### Volume per atom of MoGe2 (Pnma) and the strain along [100] under uniaxial stress required for a given value

At what strain along [100] under uniaxial stress does the volume per atom of MoGe2 (Pnma) reach 15.76 Å³, within 0.01 Å³? Calculations with PBEsol in GPAW are used to answer this. Only the settings 0, +1.2, +2.4 and +3.6 % may be used for the runs.

The search begins at 0 %, which gives 15.47 Å³. The value so far is too low. Since stretching a crystal usually gives it more volume, the next setting is +1.2 %, which gives 15.57 Å³.

A straight line through the last two runs reaches the target at about +3.5 %. The nearest available setting, +3.6 %, gives 15.76 Å³. This falls within the tolerance of the target, so the search ends.